### Selecting from crystals that contain tungsten by formation energy

The aim is to find, among 11 crystals that contain tungsten, a crystal whose formation energy is within 0.10 eV/atom of −2.89 eV/atom. Each candidate is calculated in turn with LDA in ABINIT 10.8.3.

Earlier calculations give the following values of mean nearest-neighbour distance for the candidates.

| candidate | mean nearest-neighbour distance (Å) |
|---|---|
| TaW3 (Cmmm) | 2.706 |
| WS2 (CdI2 type) | 2.400 |
| VWN2 (P-6m2) | 2.089 |
| TiWN2 (P-6m2) | 2.125 |
| SrW2PbO8 (I-4) | 1.904 |
| WS2 (R3m) | 2.386 |
| WS2 (P6_3/mmc) | 2.386 |
| SrWO4 (I4_1/a) | 1.900 |
| WPbO4 (I4_1/a) | 1.908 |
| NbWMo2 (Heusler) | 2.725 |
| VWSi (half-Heusler) | 2.509 |

Among crystals that contain tungsten, a larger mean nearest-neighbour distance has mostly gone with a higher formation energy in earlier results. The choice is guided by this.

WS2 (R3m) comes first and gives −1.03 eV/atom. The value exceeds the target, so SrW2PbO8, with a smaller mean nearest-neighbour distance of 1.904 Å, comes next and gives −2.60 eV/atom. Since the result is too high, we turn to a smaller mean nearest-neighbour distance and take SrWO4 (1.900 Å). It gives −3.00 eV/atom. The search ended with no match. The guiding rule and the results so far place the mean nearest-neighbour distance of the wanted crystal between 1.900 Å and 1.904 Å. No untried candidate lies in this interval. Closest result: SrWO4, with −3.00 eV/atom.